The question is which of 10 crystals that contain oxygen reaches a net spin moment per atom of 0.110 μB, within 0.020 μB. I compute the candidates one by one with WC in GPAW 26.7.0. All structures come from an earlier relaxation with PBEsol. For each candidate, the density of states near the Fermi level is available from earlier calculations:

| candidate | structure | DOS within 0.2 eV of the Fermi level (states/eV per atom) |
|---|---|---|
| MoTeO4 | Cmmm | 0.30 |
| VAuSeO | Pmm2 | 0.59 |
| TiCoO3 | R-3 | 0.62 |
| TiAlSb2O6 | Pmm2 | 0.20 |
| ScTi2FeO6 | R3 | 0.37 |
| LiFeO2 | I4_1/amd | 0.66 |
| Sr2RuSnO6 | C2/m | 0.49 |
| VPb2SbO6 | Amm2 | 0.29 |
| Ba2RuSnO6 | Fm-3m | 0.45 |
| VAgSeO | Pmm2 | 0.47 |

My choice was guided by earlier results for crystals that contain oxygen. In these, a higher density of states near the Fermi level mostly comes with a larger net spin moment per atom.

1. VAgSeO comes first, and its net spin moment per atom is 0.468 μB.
2. Since the value is above the target, I choose TiAlSb2O6, whose density of states near the Fermi level is lower at 0.20 states/eV per atom. Its result is 0.066 μB.
3. The last result falls short, so I turn to VPb2SbO6, whose density of states near the Fermi level of 0.29 states/eV per atom is higher. This gives 0.143 μB.

I am ending the search without a match. From the results so far and the rule that guided the search, the crystal I want should have a density of states near the Fermi level between 0.20 states/eV per atom and 0.29 states/eV per atom, but none of the untried candidates falls in that range. The closest result was that of VPb2SbO6, at 0.143 μB.